The lattice parameter a of Al2O3 (R-3c) as a function of pressure

Target: a lattice parameter a of 4.647 Å for Al2O3 (R-3c), within 0.005 Å. Setting: pressure. Method: PET-MAD-S 1.6+D3(BJ) in UPET. Calculations are available only at 0, 5, 10, 15 and 20 GPa.

The first run, at 0 GPa, gives 4.751 Å. The value so far is too high. Since pressure usually shortens the lattice parameters, the next run uses 10 GPa. It gives 4.693 Å.

A straight line through the last two runs reaches the target at about 17.9 GPa. The nearest available setting is 20 GPa. It gives 4.645 Å. The tolerance is met, and the search ends here.